Among 13 crystals of space group I-42d, the question is which has a minimum direct gap of 2.72 eV, within 0.10 eV. To answer it, candidates are calculated in turn with HSE06 in VASP. Before these calculations, the structures had been relaxed with another method, PBEsol.

Before the search begins, the mean atomic mass is already available for every candidate, as shown below.

```
candidate  mean atomic mass (u)
AlCuS2                     38.7
Ga2BiP                     94.8
LiPN2                      16.5
AlAgTe2                    97.5
In2AsP                     83.9
AlCuSe2                    62.1
AlCuTe2                    86.4
CaTiN2                     29.0
SnSe2                      92.2
Al2AsP                     40.0
TiZnN2                     35.3
GeS2                       45.6
InAlN2                     42.5
```

Within crystals of space group I-42d, the minimum direct gap has mostly been smaller where the mean atomic mass is higher, according to earlier results. This rule, limited to crystals of space group I-42d, steers the choice of candidates. First calculated is CaTiN2, and the result is 3.85 eV. Because this is too high, we try GeS2, which has a higher mean atomic mass (45.6 u), and obtain 3.79 eV. The value is too high. A higher mean atomic mass should help, so In2AsP (83.9 u) is next. Its result is 0.93 eV. A linear estimate through the last two results gives a mean atomic mass of about 59.9 u. Next is AlCuSe2, with 62.1 u, the closest among the remaining candidates. The result is 2.27 eV. After four runs, the search ends without a match. The results so far and the rule that guided the search place the wanted crystal at a mean atomic mass between 45.6 u and 62.1 u, yet none of the untried candidates falls in that range. The closest result was that of AlCuSe2, at 2.27 eV.